At which biaxial strain in the (001) plane does the in-plane stress of Ge2SiN4 (P2_1/m) reach -5.378 GPa, within 1.000 GPa? We answer this with calculations using PBE in VASP 6.6.1. Runs can be done at -3, -1.5, +1.5 and +3 %, and at no other setting.

We start at +3 %. The result is 10.216 GPa. The next run uses -1.5 % and gives -5.813 GPa. This choice follows from two facts: the value so far is too high, and more stretching needs more tensile stress.

With -5.813 GPa at -1.5 %, the target of -5.378 GPa is met. If we interpolate between the runs, the setting for exactly -5.378 GPa is about -1.38 %.